Which of these 15 point defects in crystals that contain aluminium comes to a maximum gap near the Fermi level of 3.0 eV, within 0.1 eV? Each is calculated in turn with PBEsol using VASP 6.6.1.

The candidates and their distances to the site's neighbours, as found in earlier calculations, are these:

```
candidate	crystal structure	defect	mean distance to neighbours (Å)
AlIn2AsP2	P3m1	Te-doped, cell of 24 atoms	2.8270
Al5GaN6	P31m	Si-doped, cell of 36 atoms	2.2569
AlGaCu2O4	P-3m1	In-doped, cell of 32 atoms	2.1086
AlFeBi2O6	R3	Ti-doped, cell of 40 atoms	2.0353
Al3Ga2InN6	P3m1	Cd-doped, cell of 36 atoms	2.1898
ScAlN2	Cm	Cd-doped, +1.5% biaxial strain in the (10-10) plane, cell of 36 atoms	2.2621
Al2GaP3	C222	Sn-doped, cell of 24 atoms	2.5361
Al3BAs4	Amm2	Zn-doped, cell of 32 atoms	2.4944
Al4Ga4AsP7	P3m1	4.76% Ge	2.4169
Al2SbAs	Pmn2_1	P-doped, cell of 32 atoms	2.4104
GaAlAs2	F-43m	12.5% Sn	2.6280
Al2O3	C2/m	8.33% F	1.9469
Al6Sb3As2P	P31m	Sn-doped, cell of 36 atoms	2.7379
AlGa2As2P	Pm	Be-doped, cell of 24 atoms	2.2498
Al4GaInAs6	C222	Sn-doped, cell of 24 atoms	2.6250
```

The choice of candidate follows a pattern seen earlier for point defects in crystals that contain aluminium. Where the distance to the site's neighbours is larger, the maximum gap near the Fermi level is mostly smaller.

The calculation for Sn-doped Al6Sb3As2P, the first candidate, gives 0.2 eV. Too low. The next candidate should have a smaller distance to the site's neighbours, so we take Al2O3 with 8.33% F (1.9469 Å). Its result is 3.0 eV. This crystal is therefore the one sought, and the search ends after two runs.